To find the share of Te replaced by S that brings the entropy at 298 K of BeTe (zinc blende) to 26.0 J/(K·mol of atoms) (within 0.6 J/(K·mol of atoms)), I ran a series of PBEsol calculations with VASP. The choice is limited to 0, 25, 50, 75 and 100 %, so any answer has to be one of those.

The first run, at 50 %, gives 21.2 J/(K·mol of atoms).

Too low, but a single run doesn't show the trend. A second run at 100 % gives 15.1 J/(K·mol of atoms).

Drawing a straight line through the last two points puts the target near 11 %. The closest setting I can use is 0 %, and it gives 26.3 J/(K·mol of atoms).

The result is within the tolerance around the target, which ends the search after three runs.

All of the runs discussed so far, in the sequence they were performed:

```
share replaced (%)	entropy at 298 K (J/(K·mol of atoms))
50	21.2
100	15.1
0	26.3
```